**Crystals of space group P-6m2 screened for Debye temperature**

This section searches 12 crystals of space group P-6m2 for a Debye temperature of 330.08 K, within 20.00 K. Calculations are done individually with MACE, using MACE-MPA-0.

Candidates and their known mean atomic masses:

```
candidate   mean atomic mass (u)
HfTiCN                     63.09
YSc2AlO6                   30.18
Nb6AlSiC4                  55.05
Cu2SnBi                   113.70
NdMn6SiGe5                 66.55
Ni4Te3Se                   87.07
AlGaMo4C2                  63.07
AlGaIn2Se6                 80.02
La2ZnGaNi8                 73.54
TaVC2                      63.98
InCuSn2                   103.95
CoRu2Mo                    89.26
```

Earlier results for crystals of space group P-6m2 show that those with a higher mean atomic mass mostly have a lower Debye temperature. This guides the choice of candidates.

1. AlGaIn2Se6 is calculated first and gives 184.28 K.
2. The result falls short of the target. The next candidate has a lower mean atomic mass: AlGaMo4C2 (63.07 u), which gives 470.50 K.
3. Fitting a straight line to the last two points, the target corresponds to a mean atomic mass near 71.39 u. La2ZnGaNi8, at 73.54 u, is the nearest candidate left and yields 338.09 K.

With this result the target of 330.08 K is met. This is the crystal sought.